The task is to find, among 12 crystals of space group P4/nmm, one with an electronic permittivity of 4.6 (within 0.1). Candidates are calculated one by one using PBEsol in VASP. For reference, the table below gives the band gap of the candidates, taken from earlier calculations.

```
candidate	band gap (eV)
AcBrO	3.948
Na2BH4ClO4	4.638
CaAgTeF	1.337
CaBrF	5.065
NaLiO	3.356
CaClF	5.517
KLiSe	2.583
KLaTiO4	2.416
BaBrF	4.685
KMgP	1.741
SrCaF4	6.902
SrBrF	5.022
```

We can use a trend seen before in crystals of space group P4/nmm: a larger band gap mostly comes with a lower electronic permittivity. It points to the next candidate.

For CaBrF, the first candidate, the calculation gives 3.3.

That is below the target. A crystal with a smaller band gap should help, so AcBrO (3.948 eV) is next, giving 4.6.

This is the crystal we were looking for, so the search stops here.